Which of 14 crystals that contain silicon has a density of 3.8 g/cm³ within 0.3 g/cm³? Density is calculated one candidate at a time with PBEsol in VASP.

Mean atomic mass, already known, for each candidate:

| candidate | structure | mean atomic mass (u) |
|---|---|---|
| Sr4AlGa3Si4H4 | P3m1 | 43.94 |
| LaSiO | R-3m | 61.00 |
| Si3Ge4Sn | P3m1 | 61.69 |
| HfNb3Si4 | Pm | 71.19 |
| Na2Mg2SiSe | Pmm2 | 33.61 |
| SiSn2O4 | spinel | 47.07 |
| NiPdPt2Si2 | P-4m2 | 101.91 |
| ZrCuSi2 | P4/nmm | 52.73 |
| TiMoSi4 | F222 | 42.69 |
| Si7Ge5 | Cm | 46.65 |
| NbCrSi3C5 | P3m1 | 28.92 |
| TiPtIr2Si4 | Pm | 92.47 |
| Si4Ge3Sn2C3 | Cm | 50.31 |
| Tl2SiSe3 | P-1 | 112.29 |

Earlier results for crystals that contain silicon show that a higher mean atomic mass mostly goes with a higher density. This guides the choice of candidates.

For HfNb3Si4, the first candidate, density is 7.6 g/cm³. Above the target, so a lower mean atomic mass is tried next. Na2Mg2SiSe, at 33.61 u, gives 2.1 g/cm³. The last two results, joined linearly, point to a mean atomic mass of about 45.23 u. Of those left, Sr4AlGa3Si4H4 is closest (43.94 u). Result 4.0 g/cm³. Match found after three runs: this crystal meets 3.8 g/cm³ within tolerance.